At which biaxial strain in the (001) plane does the density of SnO2 (C2) come to 3.13 g/cm³, within 0.01 g/cm³? Calculations with PET-OMAD-S in UPET answer the question. For this question, the data set offers runs at -2, -1, 0, +1 and +2 % and nowhere else.

The search begins at +1 %, which gives 3.10 g/cm³.

The current value is too low, and stretching a crystal usually lowers its density. The search therefore continues with -1 %, where it finds 3.16 g/cm³.

A straight line through the two latest runs hits the target at roughly 0.0 %. At 0 %, the nearest available setting, the result is 3.13 g/cm³.

This value falls within the tolerance of the target, so the search ends here after three runs.

This table collects the runs described so far and keeps their order of execution.

```
strain (%)	density (g/cm³)
1	3.10
-1	3.16
0	3.13
```